The task was to determine at which biaxial strain in the (10-10) plane Li8SnO6 (R-3) has a density of 3.32 g/cm³ to within 0.01 g/cm³. I answered it with PET-OMat-S runs in UPET. In this setup, runs are possible only at -2, -1, 0, +1 and +2 %.

The first run, at +1 %, gave 3.27 g/cm³.

The value so far is too low. Since stretching a crystal usually lowers its density, I moved to 0 %, which gave 3.32 g/cm³.

The result lies within the tolerance of the target, so no further runs are needed.